# Share of Ti replaced by V as a control of the volume per atom in TiB2 (P6/mmm)

At which share of Ti replaced by V does the volume per atom of TiB2 (P6/mmm) come to 7.5 Å³, within 0.1 Å³? We answer this with LDA calculations in VASP. Calculations are available only at 0, 33.3, 66.7 and 100 %.

The calculation at 0 %, the starting point, gives 8.2 Å³. The first run sat at the edge of the available settings and exceeded the target. The search therefore moved inward to 66.7 %, where the result was 7.7 Å³.

The linear estimate from the last two runs places the target near 93 %. We run at 100 %, the closest available setting, and obtain 7.5 Å³. The result meets the target of 7.5 Å³ within the tolerance, ending the search after three runs.